I search for the pressure that gives Co2Pd2IrSi5 (P4mm) a density of 9.191 g/cm³ (tolerance 0.020 g/cm³), calculating with PBEsol in VASP. I can only run the calculations at 0, 3, 6 and 9 GPa.

The first setting I try is 0 GPa. Result: 8.938 g/cm³. The last result is too low, and pressure raises the density. I therefore chose 6 GPa as the next setting. Result: 9.181 g/cm³. That is inside the tolerance, and I need no further runs.